For NiGe (Pnma), the question is which strain along [001] under uniaxial stress brings the volume per atom to 13.080 Å³, within 0.010 Å³. Runs with r2SCAN+rVV10 in the unnamed plane-wave code settle it. Only a discrete set of settings can be examined here, namely -2, -1, 0, +1 and +2 %.

At 0 %, the starting point, the result is 13.148 Å³. It helps here to recall that stretching a crystal usually gives it more volume. The value obtained so far is too high, so the next run uses -1 %, on the side this indicates, and yields 13.098 Å³. The last step went the right way but not far enough, so the next run is made further on, at -2 %. It gives 13.049 Å³. Between the results for -2 % and -1 %, which are neighbours among the available settings, lies the target of 13.080 Å³. Neither result falls within the tolerance, so no setting satisfies the search. The nearer is -1 %, giving 13.098 Å³, and a straight line between the two results would reach the target at about -1.4 %.

The following table summarizes the runs just described, listed in the order in which they were made.

\begin{tabular}{lr}
\hline
strain (\%) & volume per atom (Å³) \\
\hline
0 & 13.148 \\
-1 & 13.098 \\
-2 & 13.049 \\
\hline
\end{tabular}